The goal is a volume per atom of 14.663 Å³ for Si2GeO6 (C222), give or take 0.040 Å³. The question is what pressure gets there. We use rigid-ion Morse calculations in LAMMPS 22 Jul 2025 to find out. Runs were possible at a fixed set of settings only. These were 0, 2, 4, 6 and 8 GPa.

The first run is at 0 GPa. It gives 14.889 Å³.

It is known that pressure lowers the volume per atom. With the value too high, the search turns to 2 GPa. The result there is 14.664 Å³. The target is reached, and the search ends after two runs.